Which of 13 crystals of four elements has a Debye temperature of 483 K, to within 20 K, is determined by calculating one candidate after another with PBE in the unnamed plane-wave code.

The following table gives the known mean atomic mass of each candidate.

| candidate | mean atomic mass (u) |
|---|---|
| ScAlIn2O6 (P-6m2) | 39.8 |
| Al2Ga3InN6 (Cm) | 38.5 |
| GaInSbAs (I2_12_12_1) | 95.3 |
| CdPb2TeSe2 (Immm) | 135.4 |
| Ti8Mn4BeOs3 (Pm-3m) | 73.9 |
| Zn4Cd3HgSe8 (R3m) | 89.4 |
| AlGa2As2N (Pm) | 55.0 |
| CaAl2Ga2O7 (P-1) | 28.8 |
| ZnBe3Te2S2 (R3m) | 51.5 |
| Nb2WCN2 (P3m1) | 68.3 |
| HfZnFe2O6 (R3) | 45.2 |
| NaLiAg2O2 (C2/c) | 46.3 |
| KLaTi2O6 (Fm-3m) | 37.0 |

In earlier results for crystals of four elements, the mean atomic mass and the Debye temperature mostly change in opposite directions. This relation, limited to crystals of four elements, served as a guide in the search.

The calculation for NaLiAg2O2, chosen as the first candidate, gives 247 K. A crystal with a lower mean atomic mass is required because the result lies below the target. CaAl2Ga2O7, with a mean atomic mass of 28.8 u, is calculated next and gives 475 K. As this value lies within the tolerance of the target, the search among the crystals was concluded with this candidate.